The volume per atom of MoSeS (P-6m2) depends on the biaxial strain in the (0001) plane, and LDA runs in VASP 6.6.1 are used to find where it reaches 18.19 Å³, within 0.03 Å³. Only the settings -2.25, -1.5, -0.75 and 0 % are supported for runs.

Starting at -2.25 %, the run returns 17.56 Å³. The result is too low, and because stretching a crystal usually gives it more volume, the search moves to -0.75 %. This run gives 17.97 Å³. Drawing a straight line through the last two results puts the target near +0.05 %. The next run uses 0 % and gives 18.18 Å³. With this result inside the tolerance, the workflow finishes after three runs.